**Biaxial strain in the (0001) plane needed for a given minimum direct gap in W2Mo2Se7S (P3m1)**

This entry records a search for the biaxial strain in the (0001) plane at which W2Mo2Se7S (P3m1) attains a minimum direct gap of 1.010 eV to within 0.010 eV, using LDA in GPAW. The crystal structures used here had been relaxed beforehand with PBE+D3(BJ). Calculations for this entry are available only at -2.4, -1.6, -0.8 and 0 %.

The first run, at 0 %, gives 0.824 eV. The opening run sat at the end of the available range and fell short of the target. Only one direction is left to try, so -0.8 % follows, with a result of 0.914 eV. A linear estimate from the last two results puts the target near -1.65 %, so the next run is at -1.6 %, the closest setting available, and gives 1.011 eV. This result lies within the tolerance, and the search ends.

The following table gathers all of these runs in the order in which they were carried out.

```json
[
  {"strain (%)": 0, "minimum direct gap (eV)": 0.824},
  {"strain (%)": -0.8, "minimum direct gap (eV)": 0.914},
  {"strain (%)": -1.6, "minimum direct gap (eV)": 1.011}
]
```